The search concerns CoCu (NiAs type): which biaxial strain in the (0001) plane gives a mean nearest-neighbour distance of 2.526 Å, within 0.002 Å? It is carried out with MEAM in LAMMPS. The available settings are limited to 0, +0.5, +1 and +1.5 %.

The search begins at 0 %, which gives 2.514 Å. The value so far is too low. Since stretching a crystal usually moves its atoms apart, +1 % was run next. It gave 2.539 Å. A straight line through the last two runs reaches the target at about +0.48 %. The nearest available setting, +0.5 %, gives 2.526 Å. The target of 2.526 Å is met within the tolerance. The search is complete after three runs.